## Workflow record: mean nearest-neighbour distance of KTaO3 (cubic perovskite) controlled by strain along [001] under uniaxial stress

For KTaO3 (cubic perovskite), the strain along [001] under uniaxial stress was sought at which the mean nearest-neighbour distance equalled 2.1305 Å to within 0.0020 Å. The runs used PET-OMAD-S in UPET. Only the settings -4.5, -3, -1.5 and 0 % were available for the runs.

The search began at −1.5 %, which gave 2.1439 Å. Because stretching a crystal usually moves its atoms apart, a result that was too high indicated which side to search next. The workflow ran −4.5 % and obtained 2.1167 Å. A linear estimate from the last two runs put the target at about −3.0 %, so the next run was made at the nearest available setting, −3 %. It gave 2.1302 Å. This value was accepted as within the tolerance, which ended the search.

All runs were recorded in the following table in the sequence in which they were made.

| strain (%) | mean nearest-neighbour distance (Å) |
|---|---|
| −1.5 | 2.1439 |
| −4.5 | 2.1167 |
| −3 | 2.1302 |